### Searching films that contain magnesium for the desired surface energy

Which of 12 films that contain magnesium has a surface energy of 0.818 J/m², within 0.040 J/m²? The candidates were calculated one at a time with SevenNet-l3i5 in SevenNet 0.13.0 to answer this.

Known from earlier work, the mean nearest-neighbour distance of each candidate appears in the table below.

| candidate | crystal structure | film | mean nearest-neighbour distance (Å) |
|---|---|---|---|
| MgAlInO4(11-20) | R3m | 8.3 Å | 1.9278 |
| Mg4VO5(001) | I4/m | 6.4 Å | 2.0945 |
| Mg2SnS3(010) | Immm | 5.5 Å | 2.5262 |
| MgHgTeSe(11-20) | R3m | 6.7 Å | 2.6572 |
| LiMg2Pt(110) | Heusler | 4.5 Å | 2.7058 |
| Mg2SnO4(010) | Pbam | 4.9 Å | 1.9280 |
| Sr2MgWO6(100) | I4/m | 8.3 Å | 2.0153 |
| Ca6MgAu(100) | C2/m | 5.9 Å | 3.1407 |
| Mg4ZnO5(110) | I4/m | 14.2 Å | 2.0623 |
| Mg5ZnO6(100) | C2/m | 19.2 Å | 2.1218 |
| Li2Mg(100) | Cmcm | 7.3 Å | 2.8360 |
| Mg2Cd3Te4Se(010) | Cm | 6.9 Å | 2.7283 |

Since earlier results for films that contain magnesium mostly pair a larger mean nearest-neighbour distance with a lower surface energy, candidates were chosen with this in mind.

MgAlInO4(11-20) is taken first, and its surface energy comes to 1.135 J/m². To bring the value down, the search moves to a larger mean nearest-neighbour distance and takes Mg5ZnO6(100) (2.1218 Å), which gives 0.830 J/m². With a result of 0.830 J/m², Mg5ZnO6(100) meets the target of 0.818 J/m², and the search ends after two runs.